### Tuning the transverse strain of Si2SnO6 (C2) by strain along [100] under uniaxial stress

Question: at which strain along [100] under uniaxial stress does the transverse strain of Si2SnO6 (C2) reach −0.46 %, within 0.05 %? The answer is obtained from PET-OMAD-S calculations in UPET 0.3.1. Calculations are available only at -2, -1, +1 and +2 %.

The first run, at +1 %, gives −0.26 %.

It is known that a crystal that is stretched in one direction usually shrinks across it. As the value so far is too high, the search continued with +2 %. The result was −0.48 %.

The target is reached at +2 % (−0.48 %) in two runs.

The setting for exactly −0.46 %, interpolated from the runs, is about +1.91 %.